**Selecting from crystals of three elements by target density**

Calculations with MACE-MPA-0 in MACE 0.3.16 are run on one candidate at a time to find which of 15 crystals of three elements has a density of 5.273 g/cm³, within 0.400 g/cm³.

The candidates are listed below with their mean atomic mass, which is already known.

| candidate | structure | mean atomic mass (u) |
|---|---|---|
| Mn2Ni3Pt3 | Pmmm | 108.9 |
| CdPb2Se3 | P-3m1 | 127.3 |
| Zr3CN2 | I4/mmm | 52.3 |
| SrPdPt4 | P-6m2 | 162.4 |
| FeCo2Sn3 | Cmmm | 88.3 |
| PbPN3 | Amm2 | 56.0 |
| NaBF4 | Cmcm | 18.3 |
| MnFeGe4 | I422 | 66.9 |
| TiCo8W3 | P-4m2 | 89.2 |
| SiGe3Sn6 | R3m | 95.8 |
| Pd3PtSi8 | C2/m | 61.6 |
| YNbO4 | Cmmm | 41.0 |
| TaNbSe8 | P422 | 90.6 |
| AlInIr6 | P4/mmm | 161.9 |
| Zr3C2N | P6_322 | 52.0 |

Earlier results suggest that, within crystals of three elements, the density is mostly higher where the mean atomic mass is higher. This informs the next choice.

Starting with Zr3C2N, the calculated density is 6.775 g/cm³.

The last result is too high, so a crystal with a lower mean atomic mass comes next: YNbO4, at 41.0 u. It gives 4.943 g/cm³.

The search ends with this crystal, which meets the target after two runs.